This search goes through 11 crystals of two elements looking for a mean nearest-neighbour distance of 3.15 Å, within 0.03 Å. We run PET-OMAD-S in UPET on one candidate at a time. The mean atomic mass is already known for every candidate and is listed below.

```
candidate	structure	mean atomic mass (u)
WMo2	I4/mmm	125
Li3La	Cu3Au type	40
Rh3Ir	Cu3Au type	125
W2Mo3	C2/m	131
AuSn3	Fm-3m	138
MgTe	wurtzite	76
Al3Ni	R-3m	35
NaPb3	Cu3Au type	161
KHg2	Imma	147
YZn	rock salt	77
Pd3Si2	P-3m1	75
```

For crystals of two elements, past results suggest that a larger mean nearest-neighbour distance usually comes with a higher mean atomic mass. We pick candidates with that in mind. We began with Pd3Si2, whose mean nearest-neighbour distance comes out at 2.48 Å. The value is too low, so we went for NaPb3, which has a higher mean atomic mass of 161 u. It gives 3.43 Å. A straight line through the last two results puts the target at a mean atomic mass of about 136 u. Of the candidates left, AuSn3 comes closest, with 138 u, and it gives 3.13 Å. That matches the target of 3.15 Å, so this crystal is our answer and the search is done.